Exercise: at which pressure does the mean nearest-neighbour distance of TiNb4N5 (C2/m) reach 2.145 Å, within 0.001 Å? Calculations with r2SCAN in VASP answer this. Only the settings 0, 3, 6 and 12 GPa can be used for runs.

The first run, at 0 GPa, gives 2.152 Å. Because pressure usually brings the atoms closer together, a result that is too high calls for 6 GPa next. It gives 2.139 Å.

The last two runs, joined by a straight line, meet the target at about 3.2 GPa. At 3 GPa, the nearest setting, the result is 2.145 Å. This is within the tolerance, and the search stops here, after three runs.